**On the choice of strain along [100] under uniaxial stress that gives Ni3Sn2Bi2 (Cm) a desired density**

The question here is at which strain along [100] under uniaxial stress the density of Ni3Sn2Bi2 (Cm) reaches 10.32 g/cm³, within 0.01 g/cm³, and calculations with PBEsol in VASP are used to answer it. It should be kept in mind that the available settings are restricted to 0, +1, +2 and +3 %, and no calculation can be performed between or beyond them.

The search opens with a run at 0 %, which gives 10.41 g/cm³. It is known that stretching a crystal usually lowers its density. With the current value too high, this fixes the side on which the search must continue, and the run with +1 % returned 10.37 g/cm³. Taking the last two results as lying on a straight line gives an estimate of about +2.2 % for the target. The closest setting available is +2 %, where the calculation gives 10.32 g/cm³. The value is within the tolerance, so the search stops at this point.